# Search over biaxial strain in the (001) plane for a set density of GeO2 (rutile)

Aim: find the biaxial strain in the (001) plane at which GeO2 (rutile) has a density of 6.108 g/cm³ (tolerance 0.006 g/cm³). Method: PET-OMAD-S, run in UPET. Calculations are limited to the settings -0.5, 0, +0.5 and +1 %.

Starting at 0 % gives 6.149 g/cm³.
As the value is too high and stretching a crystal usually lowers its density, the search moves to +1 %. This gives 6.064 g/cm³.
Drawing a straight line through the last two points puts the target near +0.48 %. The closest setting on offer is +0.5 %. Result: 6.107 g/cm³.
That meets the target of 6.108 g/cm³ within tolerance. No further runs needed.